Target: electron affinity of 3.9 eV ± 0.1 eV among 8 films with (110) faces. Candidates are calculated one by one with HSE06@PBE in GPAW. Before the calculations, each structure was relaxed using PBE.

Earlier calculations give the band gap of each candidate:

```
candidate	crystal structure	film	band gap (eV)
ZrSiO4(110)	F-43m	11.7 Å	2.895
ZnCl2(110)	I-42d	6.2 Å	5.349
In5Sb2As3(110)	–	11 Å, Sb at the surface	0.836
RbNaHI(110)	P4mm	12.3 Å	4.098
SnSe2(110)	I-42d	17.8 Å	2.001
SiGe(110)	zinc blende	21.8 Å, H-capped	1.397
Na5La3Lu2O10(110)	–	8 Å, Lu at the surface	3.548
Cd3TeSe2(110)	–	13 Å, Te at the surface	1.537
```

Among films with (110) faces, a larger band gap has mostly gone with a smaller electron affinity in earlier results. The search uses this to pick candidates.

1. The search starts at Cd3TeSe2(110), which gives an electron affinity of 4.2 eV.
2. Too high, so a crystal with a larger band gap is next: SnSe2(110) (band gap 2.001 eV). It gives 4.8 eV.
3. SnSe2(110) went the wrong way despite its band gap, so the band gap alone does not decide. Continuing. To bring the value down, ZrSiO4(110) is chosen for its larger band gap (2.895 eV). Result: 3.9 eV.

That is within the tolerance around the target of 3.9 eV, so this crystal is the answer. The search took three runs.